The aim is to find the biaxial strain in its plane at which the ionisation energy of Hf2Se3S (single layer) comes to 6.306 eV, within 0.020 eV. Calculations with HSE06@PBE in GPAW are used for this. The structures used were those relaxed previously with PBE, a separate method. Runs can be carried out at the following settings only: 0, +1.5, +3 and +6 %.

Starting at 0 %, the result is 6.167 eV. Since the first run was made at an extreme setting and returned a value that was too low, the search can continue in one direction only. The next run used +1.5 % and gave 6.313 eV.

The target is 6.306 eV, and this result falls within the tolerance. The search ends after two runs. By interpolation between the runs, the exact value of 6.306 eV corresponds to about +1.43 %.